### Locating a wanted minimum direct gap among crystals of three elements

Which of 9 crystals of three elements has a minimum direct gap of 1.771 eV, within 0.200 eV? The minimum direct gap is calculated with PBE in GPAW, one candidate at a time. The calculations start from structures that had been relaxed beforehand with PBEsol.

The following table lists the candidates and their mean atomic masses, which are already known.

| candidate | structure | mean atomic mass (u) |
|---|---|---|
| AlBiO3 | I4/mcm | 57 |
| MgSiN2 | Pna2_1 | 20 |
| TiZnI6 | R-3 | 109 |
| LiAlO2 | R-3m | 16 |
| PtSnS | P2_13 | 115 |
| Li2PbO3 | C2/c | 45 |
| TiCO4 | P6_3mc | 21 |
| ZnSO4 | I-4 | 27 |
| Mg4CdS5 | P3m1 | 37 |

Since earlier results for crystals of three elements show that those with a higher mean atomic mass mostly have a smaller minimum direct gap, the mean atomic mass of each candidate offered a guide to where its minimum direct gap would lie.

The search starts with TiZnI6, which gives a minimum direct gap of 0.553 eV. This is below the target, and AlBiO3 is chosen next for its lower mean atomic mass of 57 u. It yields 1.720 eV. The search ends here, as this crystal is the one that was looked for.